**Which share of In replaced by Sc gives AlGaIn2O6 (R3) the wanted mean nearest-neighbour distance**

For AlGaIn2O6 (R3), the share of In replaced by Sc is changed until the mean nearest-neighbour distance comes to 1.965 Å, within 0.001 Å. Method: PBE. Program: VASP. Runs are available only at 0, 25, 50, 75 and 100 %.

First run: 100 %, giving 1.954 Å.
The first run used the setting at the end of the range, and its value was too low. Only settings on one side remain. The next run uses 50 % and gives 1.965 Å.
This is within the tolerance. The search ends.